Finding the biaxial strain in the (0001) plane that gives CrSeS (P3m1) a chosen volume per atom

Goal of this search: a volume per atom of 17.77 Å³ for CrSeS (P3m1), with a tolerance of 0.04 Å³. The setting varied is biaxial strain in the (0001) plane. Calculations use rev-vdW-DF2 in VASP. Each run must use one of the listed settings. These are -4.5, -3, -1.5 and 0 %.

Run one is at 0 %. It yields 18.37 Å³.
Here the result is too high. It is known that stretching a crystal usually gives it more volume. Following this, we try -1.5 %. It yields 18.12 Å³.
By a straight line through the last two points, the target lies at about -3.6 %. The run at -3 %, the nearest setting, gives 17.89 Å³.
Closer, but not there. A run further on, at -4.5 %, gives 17.68 Å³.
The search ends without a match. Settings -4.5 % and -3 % are neighbours, and 17.77 Å³ falls between their results. Both miss the tolerance. Of the two, -4.5 % comes closest at 17.68 Å³. Linear interpolation puts the target near -3.9 %.